# Finding the share of Se replaced by S that gives Sb2Se3 (Pnma) a target density

At which share of Se replaced by S does the density of Sb2Se3 (Pnma) reach 5.798 g/cm³, within 0.060 g/cm³? Calculations with PBE+D3(BJ) in VASP answer this. Calculations can be run at 0, 16.7, 58.3, 91.7 and 100 % and at no other settings.

The first run, at 91.7 %, gives 4.933 g/cm³. The value is too low. With only one run the direction is unknown, so the next run probes 58.3 % and gives 5.357 g/cm³. From a straight line through the last two results, the target lies near 23.6 %. At 16.7 %, the closest available setting, the result is 5.828 g/cm³. That is close enough to 5.798 g/cm³, and no further runs are made.